Task: search 11 crystals that contain molybdenum for a formation energy of 0.37 eV/atom within 0.04 eV/atom, running PBE in VASP for one candidate at a time. Each candidate's mean atomic mass is available from the start:

```
candidate     structure  mean atomic mass (u)
Cu2MoSnTe6           R3                 110.7
TaMo3C4           Pm-3m                  64.6
MoN              I4/mmm                  55.0
NbV2MoSe8          Pmmm                  76.9
Mn9Mo4As       P6_3/mmc                  68.1
Al2Mo            P4/mmm                  50.0
W3Mo         Cu3Au type                 161.9
NiPd2MoGe2        P-4m2                  85.5
Ti3Al2Mo3C4       P-3m1                  44.5
HfTaMoC3           P3m1                  81.9
CaHfMoO6          F-43m                  45.6
```

For crystals that contain molybdenum, earlier results show that those with a higher mean atomic mass mostly have a higher formation energy, so the choice follows mean atomic mass. Candidate 1 is Al2Mo, which gives -0.06 eV/atom. The result is below the target, so we move to a higher mean atomic mass and take Mn9Mo4As, at 68.1 u. Result: 0.35 eV/atom. This is the crystal sought, found after two runs.